YHSe (P-6m2) and biaxial strain in the (0001) plane: a step-by-step search for a wanted band gap

The task is to find the biaxial strain in the (0001) plane at which YHSe (P-6m2) has a band gap of 1.285 eV, give or take 0.010 eV. We use LDA in Elk and try one setting after another. Before these calculations, the crystal structures had already been relaxed with a different method, PBE. Only 0, +0.5, +1 and +1.5 % are available as settings for the runs, and any answer must be chosen from among them.

We begin with a first run at 0 %, which gives 1.360 eV.

Since the first run sat at the edge of the available settings and its value was too high, all remaining candidates lie on one side. Of these, +0.5 % comes next, and it gives 1.288 eV. This is close enough to 1.285 eV to count as a match, so no further runs are needed. In total we made two runs.